Finding the right pressure for a target mean nearest-neighbour distance in LiTa2AgO6 (Cmmm)

For LiTa2AgO6 (Cmmm), I searched for the pressure that sets its mean nearest-neighbour distance to 2.072 Å, within 0.001 Å, using PBE in VASP. I could only run the calculations at 0, 2, 4 and 6 GPa, so the answer has to come from those settings.

The first calculation, at 0 GPa, comes out at 2.095 Å. So far the value was too high. It is well established that pressure usually brings the atoms closer together, so the next setting to try was 4 GPa, and it gave 2.079 Å. A straight line through the last two runs reaches the target at about 5.8 GPa. The nearest setting available is 6 GPa, and it gives 2.072 Å. This is within the tolerance, so the search is over.